# Matching a target density within a set of crystals that contain sulfur

Which of 10 crystals that contain sulfur has a density of 4.75 g/cm³, to within 0.10 g/cm³? To answer this, the density is calculated candidate by candidate with SevenNet-0, using SevenNet.

Already available for every candidate is the mean atomic mass, listed in the following table.

| candidate | structure | mean atomic mass (u) |
|---|---|---|
| Cd4SeS3 | P-43m | 78.10 |
| Mg5Se2S3 | Cm | 37.56 |
| BeS | P4_2/mnm | 20.54 |
| Ge2Se3S | C2 | 69.04 |
| MgZn5S6 | R3 | 45.30 |
| TiCr3Cu2S8 | R-3m | 41.96 |
| MnCdS2 | P3m1 | 57.87 |
| ZnSO4 | F-43m | 26.91 |
| La2TeS2 | I4/mmm | 93.91 |
| Mg2Zn2SeS3 | P3m1 | 44.32 |

The choice of candidate follows a trend seen in earlier results for crystals that contain sulfur: where the mean atomic mass is higher, the density is mostly higher as well.

As the first candidate we take ZnSO4. Its density comes out at 2.22 g/cm³. The result is below the target, so we continue with Cd4SeS3, a candidate with a higher mean atomic mass (78.10 u), and obtain 4.77 g/cm³. This crystal thus meets the target within the tolerance, which concludes the search after two runs.